This search asks which of 9 crystals of space group Cm has a mean nearest-neighbour distance of 2.1684 Å, within 0.0300 Å. We calculate the mean nearest-neighbour distance with PBE in VASP, one candidate at a time. The mean atomic mass is available in advance for every candidate and appears in the table below.

| candidate | mean atomic mass (u) |
|---|---|
| Ga8As7P | 70 |
| Hf2Ta3WC6 | 96 |
| In2AsP | 84 |
| GaIn2Sb2As | 103 |
| Sc5InN6 | 35 |
| ScGaO3 | 33 |
| In2B2AsN3 | 46 |
| ReWP4 | 82 |
| In3B3As2P4 | 54 |

This trend holds for crystals of space group Cm in earlier results: as the mean atomic mass gets higher, the mean nearest-neighbour distance mostly gets larger. It guides which candidate comes next.

ReWP4 comes first and gives a mean nearest-neighbour distance of 2.2737 Å. To bring the value down, the next candidate is Ga8As7P, with a lower mean atomic mass of 70 u. It gives 2.4618 Å. Against the rule of thumb, Ga8As7P lands further from the target. The mean atomic mass alone does not decide the outcome. Since the value is too high, we move to a lower mean atomic mass and calculate In2B2AsN3 (46 u), which yields 1.7580 Å. The last two results, joined by a straight line, point to a mean atomic mass of about 60 u. Of the candidates left, In3B3As2P4 lies closest with 54 u. It gives 2.1438 Å. The result falls within the tolerance of the target, so this crystal is the one sought, found after four runs.